**Searching among films that contain oxygen for a chosen minimum direct gap**

The question here is which of 13 films that contain oxygen has a minimum direct gap of 2.9 eV, within 0.2 eV. The minimum direct gap is calculated with PBEsol in VASP 6.6.1, one candidate at a time.

The table below lists the mean nearest-neighbour distance of each candidate, taken from earlier calculations.

| candidate | crystal structure | film | mean nearest-neighbour distance (Å) |
|---|---|---|---|
| Hf5Se2O8(100) | – | 12 Å, Se at the surface | 2.11 |
| KClO3(010) | – | 11 Å, O at the surface | 1.74 |
| CdO(100) | P4_2/mnm | 9.2 Å | 2.12 |
| ZnGa2S3O(101) | – | 9 Å, O at the surface | 2.05 |
| RbTcO4(001) | I4_1/a | 6.5 Å | 1.91 |
| TiGeO4(100) | I-4m2 | 7.4 Å | 1.83 |
| NaSbO3(11-20) | R-3 | 8.0 Å | 2.02 |
| Li4SiGeO6(010) | Cm | 14.2 Å | 1.75 |
| Mg2ZnCdO4(110) | P4mm | 6.6 Å | 2.10 |
| GeSnO4(100) | Cmmm | 6.5 Å | 1.89 |
| YNbO4(010) | C2/c | 10.9 Å | 1.93 |
| InAgO2(11-20) | R-3m | 8.2 Å | 2.06 |
| SrMg4PbC2O2(11-20) | – | 8 Å, Pb at the surface | 2.11 |

Earlier results help here. Among films that contain oxygen, those whose mean nearest-neighbour distance is larger mostly have a minimum direct gap that is smaller, and this guides the choice.

For GeSnO4(100), the first candidate, the result is 1.2 eV. This is too low, so we turn to a crystal with a smaller mean nearest-neighbour distance: KClO3(010), with 1.74 Å. It gives 5.1 eV. From a linear estimate based on the last two candidates, a mean nearest-neighbour distance of about 1.82 Å should meet the target. The nearest remaining crystal is TiGeO4(100), with 1.83 Å, and its result is 3.2 eV. A search of this kind can end without a result, and this one did. The rule that steered the search, together with the values already obtained, places the wanted mean nearest-neighbour distance between 1.83 Å and 1.89 Å. None of the remaining candidates lies in that interval, and the closest result, 3.2 eV, belonged to TiGeO4(100).